**Identifying a crystal of suitable effective hole mass among crystals of four elements**

Which of 10 crystals of four elements has an effective hole mass of 0.4 mₑ, within 0.1 mₑ? The effective hole mass is calculated with PBEsol in VASP 6.6.1 for one candidate at a time.

Earlier calculations provide the band gap for all candidates. These values are collected below.

| candidate | band gap (eV) |
|---|---|
| LuYSc2O6 (P3m1) | 3.6 |
| NaMgHI2 (P2/m) | 2.3 |
| YTaSi2O8 (I-4m2) | 3.4 |
| Al3Ga4As6P (I-4m2) | 1.0 |
| Ga5InAs5P (Cm) | 0.4 |
| Y2Sc2GaN5 (R3m) | 0.3 |
| Ga2InAsP2 (I-4m2) | 0.7 |
| CaAlAsO (P6_3mc) | 2.0 |
| KNa2BiF6 (Fm-3m) | 3.3 |
| KLi2InF6 (Fm-3m) | 4.5 |

The choice of candidates is guided by earlier results for crystals of four elements, in which a larger band gap mostly coincides with a larger effective hole mass. The calculation for YTaSi2O8, taken first, yields 2.4 mₑ. Too high a value calls for a smaller band gap, so Ga5InAs5P (0.4 eV) follows. It gives 0.1 mₑ. The last two results, joined by a straight line, point to a band gap of about 0.8 eV. Ga2InAsP2, with 0.7 eV, is the closest remaining candidate and gives 0.1 mₑ. The result lies below the target. The search therefore moves to Al3Ga4As6P, whose band gap is larger at 1.0 eV, and obtains 0.2 mₑ. A straight line through the previous two results reaches the target at a band gap of about 1.6 eV. Calculating CaAlAsO, the closest remaining candidate at 2.0 eV, gives 0.3 mₑ. This crystal fulfils the condition, which concludes the search.